### Finding the pressure that gives GaIn5As6 (P-4m2) a chosen density

For GaIn5As6 (P-4m2), the density should reach 5.54 g/cm³, within 0.01 g/cm³. The task is to find the pressure at which this happens. Each run is a PBEsol calculation in VASP 6.6.1. Runs are possible only at the following settings: 0, 0.5, 1 and 1.5 GPa.

I started at 1.5 GPa. This gives 5.68 g/cm³. So far the result is too high. Since pressure raises the density, the next setting should be 1 GPa. The run with 1 GPa gives 5.63 g/cm³.

I drew a straight line through the last two results. It meets the target at about 0.10 GPa. The nearest setting is 0 GPa, which gives 5.54 g/cm³. This result is within the tolerance of the target. The search ends here.